**BP (rock salt): finding the share of P replaced by N that gives a chosen volume per atom**

I looked for the share of P replaced by N at which BP (rock salt) has a volume per atom of 10.1 Å³, allowing 0.2 Å³ either way, and used PBE in VASP for every run. The settings are limited to 0, 25, 50, 75 and 100 %, so any run has to use one of them.

I began with a run at 50 % and got 8.2 Å³.

The result lies below the target, but one run says nothing about the direction, so I added a run at 0 %. That gave 10.1 Å³.

Since this lies within the tolerance, no further runs were needed. The search took two runs in total.